Which of 12 crystals that contain platinum has a maximum atomic spin moment of 3.023 μB, to within 0.100 μB? To answer this, the maximum atomic spin moment is calculated for individual candidates in turn, using PBE in SIESTA. For each candidate, the density of states near the Fermi level is already known from previous calculations and is listed below.

```
candidate    structure  DOS within 0.2 eV of the Fermi level (states/eV per atom)
Ni2CuPt          P-6m2                                                        1.4
Mn2Pt3Ir3B2       P4mm                                                        0.5
Fe2CoPt           P2/m                                                        1.0
LaGa2FePt        I-4m2                                                        0.9
FePt2           I4/mmm                                                        0.7
VPt3            I4/mmm                                                        0.9
Co2Pt3Rh        P4/mmm                                                        1.4
Fe4Co2NiPt        C2/m                                                        0.9
NiPdPt2           Pmmm                                                        1.5
Ni3Pt            Fm-3m                                                        1.7
Fe3Ni2Pt        P4/mmm                                                        0.7
Ni2Pt           I4/mmm                                                        1.6
```

For crystals that contain platinum, earlier results indicate that the maximum atomic spin moment is mostly smaller where the density of states near the Fermi level is higher. This trend is used to select the next candidate. Starting with Ni2Pt, the calculation yields a maximum atomic spin moment of 0.733 μB. Since the result falls short of the target, the next candidate should have a lower density of states near the Fermi level. This is LaGa2FePt (0.9 states/eV per atom), which gives 2.756 μB. The result lies below the target, so FePt2 is taken next because of its lower density of states near the Fermi level of 0.7 states/eV per atom. It gives 3.050 μB. This is the crystal that was sought, and the search ends.